Suppose we need the density of FePt3 (P4/mmm) to be 18.32 g/cm³, to within 0.02 g/cm³. At which biaxial strain in the (001) plane does that happen? Calculations with PBEsol in GPAW 26.7.0 can tell us. Keep in mind that runs can only be done at the following settings: 0, +0.75, +1.5 and +2.25 %.

As a first run, we take 0 %. This gives 18.54 g/cm³. So far the value is too high. Since stretching a crystal usually lowers its density, the next setting should lie on the side this points to, so we try +0.75 %. It gives 18.43 g/cm³. Using a straight line through the two latest results, the estimate is about +1.50 %. The closest setting we can use is +1.5 %, and it yields 18.33 g/cm³. We are now within the tolerance, which ends the search after three runs.